### Crystals that contain manganese screened by Young's modulus

MACE-MPA-0 calculations in MACE, done one candidate at a time, are used to find which of 13 crystals that contain manganese has a Young's modulus within 9.0 GPa of 221.8 GPa.

The volume per atom of each candidate is known from earlier calculations and is listed in the table below.

```
candidate	structure	volume per atom (Å³)
MnCr2B2	P4/mbm	8.83
MnAg2SnS4	I-42m	23.90
Mn3Cd2O5	I4/mmm	12.50
MnFe2Ni3	P2/m	11.55
MnFePd3Pt3	P2/m	15.07
MnGa2Mo	P2_1/m	14.50
Mn3Co4WP4	Pm	11.42
V2MnSi	Heusler	11.98
MnFe2Ni7Ru2	Pmmm	11.81
Mn3GaFe3Si	R3m	11.72
Ti2MnCdO6	R3	11.76
NaLiMn2S4	Pm	21.91
Zr2Mn3Fe3N2	P-4m2	11.70
```

Earlier results for crystals that contain manganese show that those with a larger volume per atom mostly have a lower Young's modulus, and we use this to guide the choice.

First, MnCr2B2 is calculated, with a result of 455.6 GPa. The value is too high. MnFePd3Pt3, whose volume per atom is larger at 15.07 Å³, comes next and gives 209.6 GPa. A linear estimate from the last two results places the target near a volume per atom of 14.76 Å³. The nearest remaining candidate is MnGa2Mo (14.50 Å³), which yields 120.7 GPa. The result for MnGa2Mo moved away from the target, against the rule of thumb, so the volume per atom is not the only factor. We continue the search. Since the result is below the target, the next candidate should have a smaller volume per atom. We choose Mn3Co4WP4 (11.42 Å³), which gives 244.1 GPa. We next take V2MnSi, whose volume per atom of 11.98 Å³ is closest to the linear estimate of 11.98 Å³ from the last two results. It gives 59.0 GPa. The value is too low. MnFe2Ni3, whose volume per atom is smaller at 11.55 Å³, comes next and gives 217.3 GPa. The result is within the tolerance, so this is the crystal we were looking for.